### How to screen crystals that contain zinc for a target band gap

Here we look for a crystal with a band gap of 2.954 eV, within 0.100 eV, among 10 crystals that contain zinc. One candidate at a time is calculated with PBE+D3 using SIESTA. The table below collects the formation energy for all candidates, known from earlier calculations.

| candidate | structure | formation energy (eV/atom) |
|---|---|---|
| ZnTe | wurtzite | −0.297 |
| MgZnNF | P-6m2 | −1.421 |
| Mg5ZnO6 | P4/mmm | −2.718 |
| Zn2SiSnN4 | Pc | −0.502 |
| MgZn2CdO4 | I4/mmm | −1.674 |
| MgZnSiO4 | Imma | −2.420 |
| K4ZnAsP | R3m | −0.470 |
| MgZn2O3 | Cm | −2.005 |
| Mg5ZnS6 | P4/mmm | −1.520 |
| MgZnCd2Te4 | P222_1 | −0.458 |

Here a trend helps: among crystals that contain zinc, a higher formation energy mostly goes with a smaller band gap, according to earlier results. This guides which candidate to try next.

First on the list is MgZn2CdO4, which gives a band gap of 0.368 eV.

That falls short, so the next candidate is Mg5ZnO6, with a lower formation energy of −2.718 eV/atom. Its result is 2.901 eV.

Here we have found the crystal we wanted, after two runs.